### Identifying a crystal with a prescribed ionisation energy among films that contain silicon

To find a crystal among 11 films that contain silicon whose ionisation energy equals 4.8 eV within 0.1 eV, we calculated the ionisation energy candidate by candidate using PBE in GPAW 26.7.0.

Earlier calculations provide the mean nearest-neighbour distance for each candidate, and these values are collected in the following table.

\begin{tabular}{lrrr}
\hline
candidate & crystal structure & film & mean nearest-neighbour distance (Å) \\
\hline
BeSiN2(110) & I-42d & 7.2 Å & 1.7066 \\
Ge2SiN4(010) & P2\_1/m & 6.1 Å & 1.7458 \\
SiC(11-20) & P-6m2 & 9.3 Å & 1.7067 \\
HfSiO4(110) & F-43m & 8.8 Å & 1.6859 \\
MgSiN2(100) & Pna2\_1 & 8.0 Å & 1.7776 \\
Si3Ge5C2(010) & Cm & 3.7 Å & 2.0734 \\
MgSiP2(010) & Pna2\_1 & 4.0 Å & 2.2426 \\
K2Si2Pb2O7(10-10) & P-3 & 5.0 Å & 1.8819 \\
Si2GeC(11-20) & P3m1 & 6.9 Å & 2.0063 \\
ZnSiN2(11-20) & P3m1 & 7.7 Å & 1.7787 \\
SiGeN2O(010) & Cm & 6.0 Å & 1.7011 \\
\hline
\end{tabular}

Earlier results for films that contain silicon link a larger mean nearest-neighbour distance to a lower ionisation energy in most cases, and this tendency served as a guide in choosing among them.

The first candidate, ZnSiN2(11-20), gives an ionisation energy of 5.2 eV.

The value exceeds the target, and we therefore selected K2Si2Pb2O7(10-10), whose mean nearest-neighbour distance of 1.8819 Å is larger. Its calculation gives 4.8 eV.

With agreement within the tolerance, this crystal is the one sought, found after two runs.